Task: find which of 12 zinc-doped crystals has a maximum gap near the Fermi level of 0.87 eV, within 0.10 eV. Maximum gap near the Fermi level is calculated one candidate at a time with r2SCAN in the unnamed code. For each candidate, the distance to the site's neighbours is available from earlier calculations. The values are as follows.

| candidate | crystal structure | defect | mean distance to neighbours (Å) |
|---|---|---|---|
| AlAgO2 | Pna2_1 | Zn-doped, cell of 32 atoms | 1.94 |
| Ga2In6As7P | Pm | Zn-doped, cell of 32 atoms | 2.47 |
| Sc2GaInO6 | R3 | Zn-doped, cell of 40 atoms | 2.09 |
| CdAg2SiS4 | Pmn2_1 | Zn-doped, cell of 32 atoms | 2.37 |
| Sc2Ge2Te4Se | Cm | Zn-doped, cell of 36 atoms | 2.96 |
| SrTiO3 | I4/mcm | Zn-doped, cell of 40 atoms | 2.01 |
| Li7TaO6 | R3 | Zn-doped, cell of 28 atoms | 2.15 |
| MgAl2O4 | Imma | Zn-doped, cell of 28 atoms | 2.04 |
| InCuO2 | R-3m | Zn-doped, cell of 28 atoms | 2.14 |
| BaBBiS4 | P-1 | Zn-doped, cell of 42 atoms | 2.20 |
| AlAgHg2S4 | I-42m | Zn-doped, cell of 40 atoms | 2.39 |
| GaAlN2 | P3m1 | Zn-doped, cell of 32 atoms | 1.99 |

Among zinc-doped crystals, a larger distance to the site's neighbours has mostly gone with a smaller maximum gap near the Fermi level in earlier results. The search uses this to choose candidates. Candidate one, Zn-doped MgAl2O4, yields 4.87 eV. To bring the value down, Zn-doped Sc2Ge2Te4Se (distance to the site's neighbours 2.96 Å, so larger) is tried: 0.76 eV. To raise the value, Zn-doped AlAgHg2S4 (distance to the site's neighbours 2.39 Å, so smaller) is tried: 0.84 eV. The result lies within the tolerance, so the search stops at this crystal.